Exercise: search 11 crystals of space group R3 that contain oxygen for a volume per atom of 10.4 Å³. The tolerance is 0.1 Å³. We calculate one candidate at a time with LDA in VASP. Each candidate's mean atomic mass is given below. These values are known before the search begins.

```json
[
  {"candidate": "Mg2HfGeO6", "mean atomic mass (u)": 39.57},
  {"candidate": "MgZnSi2O6", "mean atomic mass (u)": 24.18},
  {"candidate": "Al3GaO6", "mean atomic mass (u)": 24.67},
  {"candidate": "LaLuScAlO6", "mean atomic mass (u)": 48.18},
  {"candidate": "Sc2AlInO6", "mean atomic mass (u)": 32.77},
  {"candidate": "MgZnGe2O6", "mean atomic mass (u)": 33.09},
  {"candidate": "ZnCuGe2O6", "mean atomic mass (u)": 37.02},
  {"candidate": "MgZn4CdO6", "mean atomic mass (u)": 41.19},
  {"candidate": "LuGaIn2O6", "mean atomic mass (u)": 57.03},
  {"candidate": "MgZnSn2O6", "mean atomic mass (u)": 42.31},
  {"candidate": "Y2GaInO6", "mean atomic mass (u)": 45.83}
]
```

Earlier results give us a guide for crystals of space group R3 that contain oxygen. The mean atomic mass and the volume per atom mostly rise together in them. So a higher mean atomic mass points to a larger volume per atom. We start with Al3GaO6. The calculation gives 8.6 Å³. The result falls short of the target. The next candidate should have a higher mean atomic mass. We take ZnCuGe2O6, whose mean atomic mass is 37.02 u, and obtain 9.6 Å³. We draw a straight line through the last two results. It reaches the target near a mean atomic mass of 46.90 u. The closest candidate left is Y2GaInO6 (45.83 u), which gives 12.4 Å³. A straight line through the last two results puts the target at a mean atomic mass of about 39.54 u. Of the remaining crystals, Mg2HfGeO6 comes nearest, with 39.57 u. It gives 10.2 Å³. A linear estimate from the last two results suggests a mean atomic mass of about 40.14 u. Among those left, MgZn4CdO6 is nearest, at 41.19 u. Its result is 12.1 Å³. Consider the range that the search rule and the earlier results allow. The wanted mean atomic mass lies between 39.57 u and 41.19 u. We check the untried candidates against this range. None of them falls inside it. The best result remains 10.2 Å³, obtained for Mg2HfGeO6.